Determination of the biaxial strain in the (001) plane that yields a target minimum direct gap in TaNbO5 (P2_1/m)

The target is a minimum direct gap of 1.804 eV for TaNbO5 (P2_1/m), within 0.020 eV. The corresponding biaxial strain in the (001) plane is located by a sequence of PBE calculations in VASP 6.6.1. Within the present scheme, calculations are possible exclusively at -1.5, 0, +1.5 and +3 %.

At 0 %, the first calculation yields 2.137 eV.

The value exceeds the target. Since one run does not indicate the direction of change, a second calculation is made at +1.5 %. It gives 1.992 eV.

Linear estimation from the last two results places the target near +3.4 %. The closest setting available is +3 %, where the value is 1.794 eV.

The target, 1.804 eV, is thus reached within the tolerance after three runs.